For Co3Pd (R-3m) I look for the biaxial strain in the (0001) plane at which the density comes to 9.76 g/cm³, within 0.02 g/cm³, using PBE calculations in VASP. I can only run the calculation at -2.25, -1.5, -0.75 and 0 %, so I will restrict the search to these settings.

Starting at 0 %, I find 9.66 g/cm³. So far the result is too low, and I know that stretching a crystal usually lowers its density. That points me to -1.5 %. It gives 9.86 g/cm³. From a straight line through the two latest points I estimate about -0.75 %. So I run at -0.75 %, the nearest setting available, and find 9.76 g/cm³. The result lies within the tolerance of the target, so I am done after three runs.